Here is our question. At which strain along [11-20] under uniaxial stress does the volume per atom of Hf3P2S3 (P-62m) reach 18.97 Å³, within 0.02 Å³? We answer it with PBEsol calculations in VASP. Only the following settings can be chosen for a run: 0, +1.2, +2.4 and +3.6 %.

First we try 0 %. We obtain 18.68 Å³. The current value is too low. Here the physics helps, since stretching a crystal usually gives it more volume. The next setting is therefore +1.2 %. It gives 18.78 Å³. Draw a straight line through the last two runs. It reaches the target at about +3.5 %. The nearest available setting is +3.6 %, which gives 18.98 Å³. We have hit the target within the tolerance. The search is over.